### Which pressure gives Ag4TeSe (Pc) the lattice parameter b we want

At what pressure does the lattice parameter b of Ag4TeSe (Pc) come to 4.305 Å (within 0.003 Å)? To find out, we ran PBEsol calculations in VASP. The available settings are 0, 0.5, 1 and 1.5 GPa, and no others can be run.

Our first run is at 0 GPa, with a result of 4.343 Å. So far the result is too high. The physics helps here: pressure usually shortens the lattice parameters. Following that, we go to 1 GPa, which gives 4.311 Å. That moved in the right direction, just not far enough. The next run is at 1.5 GPa, with a result of 4.295 Å. This search finishes without a setting inside the tolerance. The closest result is 4.311 Å, from 1 GPa. The target of 4.305 Å falls between the results of the neighbouring settings 1 GPa and 1.5 GPa, and a straight-line estimate places it near 1.19 GPa.